Question: at which biaxial strain in the (001) plane does the density of ReMoO6 (P4/mmm) reach 5.612 g/cm³, within 0.010 g/cm³? Calculations with PET-OMat-S in UPET are used to find out. Runs can be done only at 0, +0.8, +1.6 and +2.4 %.

Run 1, at 0 %, yields 5.701 g/cm³.

Current value too high. As stretching a crystal usually lowers its density, +0.8 % is the setting to try now. It gives 5.618 g/cm³.

That is within the tolerance of the target, so the search stops here.